## Finding a crystal with the wanted maximum zone-centre phonon frequency without LO shift among crystals that contain aluminium

The question is which of 13 crystals that contain aluminium has a maximum zone-centre phonon frequency without LO shift of 645.92 cm⁻¹, within 20.00 cm⁻¹. I calculated candidates one at a time using PBE in VASP 6.6.1. For each candidate, the volume per atom from earlier calculations is as follows.

| candidate | structure | volume per atom (Å³) |
|---|---|---|
| ScAlIn2N4 | Cm | 14.255 |
| AlIn2P3 | P3m1 | 24.436 |
| NbAlPb2O6 | P4/mmm | 12.527 |
| YAlSi2O7 | C2 | 11.240 |
| Al3Ga2Sb4As | Imm2 | 28.806 |
| AlBi3N4 | P-43m | 18.171 |
| Al5P4N | Imm2 | 18.353 |
| Al4As3F3 | Cm | 18.644 |
| Al2Ga2SbAs3 | R3m | 25.265 |
| ScAl2 | cubic Laves | 18.199 |
| Al2NiCu | Cm | 12.863 |
| TiAl | P4/mmm | 16.223 |
| AlBPN | P3m1 | 11.623 |

I chose the next candidate using a trend from earlier results for crystals that contain aluminium: where the volume per atom is larger, the maximum zone-centre phonon frequency without LO shift is mostly lower.

1. I started with YAlSi2O7, which gives 960.25 cm⁻¹.
2. Since the result is above the target, I picked Al4As3F3, with a larger volume per atom of 18.644 Å³. Its result is 638.24 cm⁻¹.

That matches the target of 645.92 cm⁻¹ within the tolerance, so this crystal is the one, found after two runs.